We want to know at which share of Sb replaced by P the bulk modulus of GaSb (zinc blende) comes to 46.81 GPa, give or take 2.00 GPa. The calculations were done with PET-OMAD-S in UPET. I should say that runs are possible at 0, 25, 50, 75 and 100 % and at nothing in between.

At 100 %, the first calculation gave 78.42 GPa. Next comes 50 %, with a result of 60.96 GPa. The reason for this choice is that the first run, at an end of the available settings, gave a value that was too high, which leaves only one side open. The linear estimate from the two latest runs is about 9 %. At 0 %, the nearest setting available, the result was 47.97 GPa. This result is close enough to 46.81 GPa, so no further runs are needed. The search took three runs in total.

The runs described so far are listed below in the order they were made.

| share replaced (%) | bulk modulus (GPa) |
|---|---|
| 100 | 78.42 |
| 50 | 60.96 |
| 0 | 47.97 |